## Finding the pressure that gives TiO2 (I4_1/amd) the wanted volume per atom

The question for TiO2 (I4_1/amd) is which pressure puts its volume per atom at 11.067 Å³, allowing 0.040 Å³ either way. We find out with PET-OMAD-S calculations in UPET. Calculations were possible only at 0, 4, 8 and 12 GPa.

At 0 GPa, the first calculation gives 11.297 Å³.

The value so far is too high. Since pressure lowers the volume per atom, the next setting should lie on the side that corrects this, so we try 8 GPa, which gives 10.815 Å³.

From the last two runs, a linear estimate gives about 3.8 GPa. We take the nearest available setting, 4 GPa, and obtain 11.058 Å³.

With this result inside the tolerance, we can stop the search.